Which of 17 films that contain gallium has a density of states near the Fermi level of 0.409 states/eV per atom, within 0.030 states/eV per atom? The density of states near the Fermi level is computed one candidate at a time with PBEsol in Quantum ESPRESSO.

The mean nearest-neighbour distance of every candidate is already known from previous calculations:

```
candidate	crystal structure	film	mean nearest-neighbour distance (Å)
Ga2Cu(001)	P4/mmm	17.3 Å	2.562
ZnAlGa2Cu2(110)	–	8 Å, Zn at the surface	2.443
MgGaN(100)	P4/nmm	7.9 Å	1.931
Zr2GaSb(010)	Amm2	5.8 Å	2.752
MnGaCo2(110)	Heusler	6.0 Å	2.384
GaRu3(100)	I4/mmm	3.7 Å	2.491
Al2Ga3N5(110)	–	8 Å, Al at the surface	1.992
TiGa(110)	P4/mmm	9.8 Å	2.741
GaCuSO(11-20)	P3m1	5.2 Å	2.013
AlGa2Cu2Si(110)	–	8 Å, Si at the surface	2.456
MnGaNi2(100)	I4/mmm	3.7 Å	2.409
Ta2GaC(11-20)	P6_3/mmc	6.2 Å	2.243
GaNi2Sb(100)	Pmn2_1	5.5 Å	2.398
Li2GaRh(110)	F-43m	6.3 Å	2.486
GaB2N3(110)	–	8 Å, Ga at the surface	1.609
TiGaN2(001)	–	8 Å, Ti at the surface	2.104
Hf2GaSi(100)	Pmn2_1	7.4 Å	2.585
```

For films that contain gallium, previous calculations show mean nearest-neighbour distance and density of states near the Fermi level mostly rising together: a larger mean nearest-neighbour distance, a higher density of states near the Fermi level. The choice follows from that.

First up: Zr2GaSb(010), giving 0.963 states/eV per atom. Too high. A smaller mean nearest-neighbour distance should help, so TiGaN2(001) (2.104 Å) comes next and yields 0.404 states/eV per atom. It matches 0.409 states/eV per atom, which ends the search after two runs.